## Biaxial strain in the (001) plane and the mean nearest-neighbour distance of Hf6CoNi3Si6 (Cm)

This search looked for the biaxial strain in the (001) plane that brought the mean nearest-neighbour distance of Hf6CoNi3Si6 (Cm) to 2.457 Å, within 0.001 Å, using PET-OMat-S calculations in UPET 0.3.1. No runs were possible at settings other than -1.5, -0.75, 0, +0.75 and +1.5 %.

A first run was made at -0.75 %, giving 2.446 Å. The value so far was too low. Since stretching a crystal usually moves its atoms apart, the next run used +0.75 %, which gave 2.458 Å. Since this lay within the tolerance, the search was complete. Between the runs, interpolation gave about +0.625 % as the setting for exactly 2.457 Å.